We determine the share of Si replaced by Ge at which the band gap of SiO2 (Fd-3m) reaches 3.28 eV within 0.10 eV, using PBE calculations in VASP 6.6.1. Calculations are available only at the following settings: 0, 25, 50, 75 and 100 %.

The first setting, 50 %, yields 4.06 eV. The value exceeds the target, and the direction of change is not yet known. A run at 25 % gives 4.63 eV. Taking the last two results as linear gives about 84 % for the target. The nearest available setting is 75 %, with 3.21 eV. The target of 3.28 eV is thus reached within tolerance after three runs.